**Finding the pressure that gives Zr2TiVSi4 (Pmm2) the wanted change in volume per atom**

I searched for the pressure that gave Zr2TiVSi4 (Pmm2) a change in volume per atom of -5.555 % within 0.300 %, calculating each setting with AM05 in SIESTA 5.4.2. Runs were possible at 3, 6, 9 and 12 GPa and at no other settings.

My first run was at 3 GPa. It gave -2.074 %. The result from the first run, made at an end setting, was too high. Because no setting existed past that end, the search could only continue in one direction, and 9 GPa gave -5.672 %.

That was within the tolerance of the target, so the search stopped there. Interpolating between the runs, exactly -5.555 % would have been reached at about 8.80 GPa.